## Tuning the in-plane stress of Zr2HfTi3N6 (Cm) through the biaxial strain in the (001) plane

The aim of this part of the work was to locate the biaxial strain in the (001) plane for which the in-plane stress of Zr2HfTi3N6 (Cm) equals −9.03 GPa within a tolerance of 2.00 GPa. The calculations were carried out with PBEsol in VASP. Since runs are possible only at -3, -1.5, +1.5 and +3 %, the answer is restricted to these values.

At +3 %, the initial run gives 15.81 GPa.

It is known that more stretching needs more tensile stress. As the current result was too high, this pointed to −1.5 % as the next setting, and the run there gave −9.87 GPa. The result is thus within the tolerance, and the search concluded after two runs in total.